### Finding the biaxial strain in its plane at which ZrNCl (single layer) reaches a chosen band gap

Calculations with revPBE in GPAW are used to find out which biaxial strain in its plane brings the band gap of ZrNCl (single layer) to 2.111 eV, to within 0.020 eV. A separate method, PBEsol, was used to relax the crystal structures before these calculations were made. Calculations can only be carried out at the following settings: -2.4, -1.2, 0, +1.2 and +2.4 %.

The value at 0 %, the first setting tried, is 1.870 eV. So far the value is too low, and one run cannot tell which way to go. The second run, at +2.4 %, gives 1.661 eV.

Drawing a straight line through the last two results puts the target at about -2.8 %. The closest available setting is -2.4 %, and there the value is 2.103 eV. Since this lies within the tolerance, no further runs are needed.